Among 13 crystals of three elements, a crystal is sought whose bulk modulus equals 118.3 GPa, within 7.0 GPa. Each candidate is calculated in turn with MACE-MPA-0+D3(BJ) in MACE.

Earlier calculations give the formation energy of each candidate, as listed below.

| candidate | structure | formation energy (eV/atom) |
|---|---|---|
| BiSb3Se6 | Cm | −0.3408 |
| Hf2Se3S | P3m1 | −1.4586 |
| CdSn5O6 | Cm | −1.4110 |
| SiBiTe3 | P-31m | −0.1833 |
| Zn3CdO4 | Amm2 | −1.4111 |
| YAlS3 | R32 | −1.5959 |
| Al3InO6 | Pc | −2.7977 |
| Ga4InP5 | R3m | −0.3413 |
| AlGa5As6 | Cm | −0.3381 |
| CaMgO4 | P2_1/c | −2.0566 |
| Be4I5Br3 | P1 | −0.9961 |
| Ce3TiO8 | C2/m | −3.4306 |
| YIn4N5 | Immm | −0.2794 |

For crystals of three elements, earlier results indicate that the bulk modulus is mostly lower where the formation energy is higher. This trend guides the choice.

The first candidate is YAlS3, with a calculated bulk modulus of 89.5 GPa.

Since the result falls short of the target, the next candidate is CaMgO4, with a lower formation energy of −2.0566 eV/atom. Its result is 114.9 GPa.

With this value inside the tolerance, the search is complete after two runs.